Among 15 arsenic-doped crystals, we are looking for a substitution energy of 8.826 eV, within 0.300 eV, calculating one candidate after another with r2SCAN+rVV10 in the unnamed plane-wave code. The table below collects the change in volume per atom of each candidate, taken from earlier calculations.

| candidate | crystal structure | defect | change in volume (%) |
|---|---|---|---|
| Ti4Co7Ge6 | Im-3m | As-doped, cell of 34 atoms | 0.059 |
| InSb | zinc blende | As-doped, cell of 32 atoms | -1.245 |
| Bi3SbSe3 | P2_1/m | As-doped, cell of 28 atoms | 1.373 |
| NbW3Se8 | P-6m2 | As-doped, cell of 36 atoms | -0.372 |
| PdSeS | P2_1/c | As-doped, cell of 24 atoms | -3.988 |
| ZnHgS2 | P3m1 | As-doped, cell of 36 atoms | 0.512 |
| AlAgO2 | P6_3/mmc | As-doped, cell of 32 atoms | 3.565 |
| SrTiO3 | I4/mcm | As-doped, cell of 40 atoms | -0.848 |
| AlCo2Si2 | P-3m1 | As-doped, cell of 45 atoms | 0.553 |
| BaTiO3 | Amm2 | As-doped, cell of 40 atoms | 5.386 |
| Hf2Te3Se | P3m1 | As-doped, cell of 24 atoms | 0.716 |
| Mo4Te4Se3S | P3m1 | As-doped, cell of 36 atoms | -1.388 |
| Ga3Se2S | P3m1 | As-doped, cell of 36 atoms | -0.816 |
| Cr3Si | Pm-3n | As-doped, cell of 32 atoms | 0.480 |
| Mo2Te3S | P3m1 | As-doped, cell of 24 atoms | -1.542 |

Earlier results for arsenic-doped crystals show that those with a larger change in volume per atom mostly have a higher substitution energy. We use this to guide the choice. Our first calculation, for As-doped Mo4Te4Se3S, gives 0.579 eV. The result is below the target, so the next pick has a larger change in volume per atom. That is As-doped BaTiO3, with 5.386 %, and it gives 8.651 eV. This crystal meets the target of 8.826 eV, which completes the search.